For NiAg2Hg (C2/m), the biaxial strain in the (100) plane giving a Fermi velocity of 6.650 ×10⁵ m/s within 0.030 ×10⁵ m/s is located with PBE calculations in VASP. Computations were restricted to -1.6, -0.8, 0, +0.8 and +1.6 %.

The calculation at 0 % comes first and gives 6.488 ×10⁵ m/s. Too low, but with one run the direction is unknown. A second run at +1.6 % gives 6.246 ×10⁵ m/s. A linear estimate from the last two runs puts the target at about -1.07 %. The nearest setting available is -0.8 %, which gives 6.647 ×10⁵ m/s. The result matches the target of 6.650 ×10⁵ m/s within tolerance, and no further runs are needed.